### Finding the pressure that gives Sn2Pb3O7 (I4/mmm) a target volume per atom

Target: a volume per atom of 14.232 Å³ ± 0.090 Å³ for Sn2Pb3O7 (I4/mmm). The setting varied is pressure, and each run is a PBEsol calculation in VASP 6.6.1. The available settings are limited to 0, 5, 10 and 15 GPa.

A first calculation at 15 GPa returns 13.221 Å³.
The current value is too low, and pressure lowers the volume per atom. The search therefore continued with 10 GPa, which produced 13.562 Å³.
A straight line through the last two runs reaches the target at about 0.2 GPa. The nearest available setting is 0 GPa, which gives 14.425 Å³.
The runs at 0 GPa and 10 GPa enclose the target, so the next setting is 5 GPa, between them. The result is 13.957 Å³.
The settings 0 GPa and 5 GPa are adjacent, and their results bracket 14.232 Å³. Neither is close enough, so no setting is accepted. The nearest result is 14.425 Å³, from 0 GPa, and a straight line between the two points crosses the target at about 2.1 GPa.